To find the biaxial strain in the (0001) plane that gives Ga4TeSe2S (P3m1) a band gap of 0.95 eV within 0.04 eV, I ran a series of HSE06@PBE calculations with GPAW. The geometry of each crystal comes from a prior relaxation with PBE+D3(BJ). Only a fixed set of settings could be run, namely -3.6, -2.4, -1.2 and 0 %.

A first run at 0 % resulted in 1.26 eV.
At the extreme setting used first, the result came out too high. This left settings on one side only, and the following run, at -1.2 %, gave 1.25 eV.
Going further in the same direction, to -2.4 %, gave 1.05 eV.
The change was in the right direction but too small. A run at -3.6 % gave 0.83 eV.
The search ended without a match. The target of 0.95 eV falls between the results for the neighbouring settings -3.6 % and -2.4 %, but both lie outside the tolerance. I report -2.4 % as the closest, at 1.05 eV, and linear interpolation places the target near -2.9 %.

The table below collects each of these runs in chronological order.

```
strain (%)  band gap (eV)
0                    1.26
-1.2                 1.25
-2.4                 1.05
-3.6                 0.83
```